# Finding the pressure that sets the volume per atom of La2CoNi (R3m)

We seek the pressure that brings the volume per atom of La2CoNi (R3m) to 22.3 Å³. The tolerance is 0.2 Å³. Calculations use PBE in VASP. Calculations are available only at 0, 2, 4 and 6 GPa.

Run one uses 0 GPa and gives 25.9 Å³. The current result is too high. It is known that pressure lowers the volume per atom. The search therefore moves to 2 GPa, which gives 24.6 Å³.

A straight line through the last two points meets the target near 5.5 GPa. We take 6 GPa, the nearest setting, which gives 22.3 Å³. The result lies within the tolerance. The search ends after three runs.